The aim here is a mean nearest-neighbour distance of 1.93 Å for Ge (P6_3/mmc), to within 0.05 Å, by adjusting the share of Ge replaced by C. Each trial is a calculation with r2SCAN in VASP. It helps to keep in mind that the calculations cover just 0, 25, 62.5, 87.5 and 100 %, and nothing beyond these settings.

Starting at 0 %, the calculation returns 2.45 Å. The first run already used a setting at one end of the available range, and its result came out too high. That leaves only settings on one side to try, so the next run uses 62.5 %. It gives 1.78 Å. The target is now enclosed by the results at 0 % and 62.5 %. The next step is 25 %, between them, which yields 2.02 Å. No available setting hits the target. The neighbouring settings 25 % and 62.5 % bracket 1.93 Å, yet both results miss it by more than the tolerance allows. The nearest is 25 %, which gives 2.02 Å, and a linear estimate between them places the target at roughly 39 %.